We look among 12 films that contain magnesium for a surface energy of 1.21 J/m² within 0.06 J/m², calculating one candidate after another with SevenNet-l3i5 in SevenNet. The table lists the mean nearest-neighbour distance of every candidate, as known from earlier calculations.

```
candidate           crystal structure    film  mean nearest-neighbour distance (Å)
MgTa2O6(001)                 P4_2/mnm   9.2 Å                                 1.90
MgZnCdO3(11-20)                  P3m1   4.7 Å                                 1.95
Mg5ZnO6(100)                     C2/m  12.7 Å                                 2.12
Mg2Zn3TeSe4(11-20)                R3m   6.2 Å                                 2.49
Mg2TeS(010)                        Cm   8.7 Å                                 2.51
MgSi(010)                         P-1   5.8 Å                                 2.57
Mg3Te2S(11-20)                   P3m1   6.5 Å                                 2.59
MgSiN2(100)                    Pna2_1   8.0 Å                                 1.78
MgBe3O4(010)                       Cm   5.7 Å                                 1.62
MgSnO3(0001)                      R-3   4.7 Å                                 1.96
MgZn2CdTe4(010)                    Cm   9.0 Å                                 2.68
Mg2Zn2SeS3(11-20)                P3m1   9.9 Å                                 2.37
```

Earlier results for films that contain magnesium show that those with a larger mean nearest-neighbour distance mostly have a lower surface energy. This guides the choice.

The first candidate is Mg2TeS(010), with a surface energy of 0.32 J/m².

The result is too low. MgZnCdO3(11-20), with the smaller mean nearest-neighbour distance of 1.95 Å, follows and gives 1.20 J/m².

This crystal is therefore the answer, found after two runs.